## Candidates for a target volume per atom among crystals that contain thallium

Among 15 crystals that contain thallium, one with a volume per atom of 15.3 Å³, within 1.0 Å³, is sought. Calculations use PBE in VASP, one candidate per run.

For guidance, the already known mean atomic mass of the candidates is tabulated below.

```
candidate                  mean atomic mass (u)
TlI2 (fluorite)                           152.7
Tl2Cu2GeTe (R-3m)                         122.7
MgTl2Se2 (P4/mmm)                         118.2
TlB2 (I4/mmm)                              75.3
Be6Tl (Pm-3m)                              36.9
TlSnH3 (cubic perovskite)                  65.2
TlF3 (ReO3 type)                           65.3
Tl3BiO4 (Pm-3m)                           110.8
NaTlTe2 (P-4m2)                           120.6
TiTl2Sb3 (P6/mmm)                         137.0
RbTlS (Fmm2)                              107.3
TlTe3 (Fm-3m)                             146.8
Cr2Tl (cubic Laves)                       102.8
MgTl2S2 (P-3m1)                            99.4
TlB (wurtzite)                            107.6
```

Among crystals that contain thallium, mean atomic mass and volume per atom mostly rise together in earlier results: a higher mean atomic mass goes with a larger volume per atom. The search uses this. Starting with Tl2Cu2GeTe, the calculated volume per atom is 24.0 Å³. Since the value exceeds the target, MgTl2S2 is chosen next for its lower mean atomic mass of 99.4 u. Result: 28.6 Å³. Contrary to expectation, the result for MgTl2S2 moved away from the target. This shows that the mean atomic mass does not account for everything. The search continues from here. To bring the value down, a crystal with a lower mean atomic mass is taken: TlSnH3, at 65.2 u. Its result is 15.0 Å³. The target of 15.3 Å³ is met by this crystal, and the search stops here.